### Finding the uniaxial strain along z that gives InAs (zinc blende) a chosen pressure

For InAs (zinc blende), the pressure should reach 1.5 GPa, give or take 0.1 GPa. The setting varied is the uniaxial strain along z, and each run uses r2SCAN in the unnamed code. Runs are available only at the following settings: -3, -2.5, -2, -1.5 and −0.5 %.

The search starts at −2 %, which gives 1.2 GPa. Going to −3 % is the natural next step, because the value is too low and stretching a crystal lowers the pressure in it. The run at −3 % gives 1.8 GPa.

A straight line through the last two runs reaches the target at about −2.50 %. The nearest available setting is −2.5 %, which gives 1.5 GPa. The result lies within the tolerance, and the search is finished.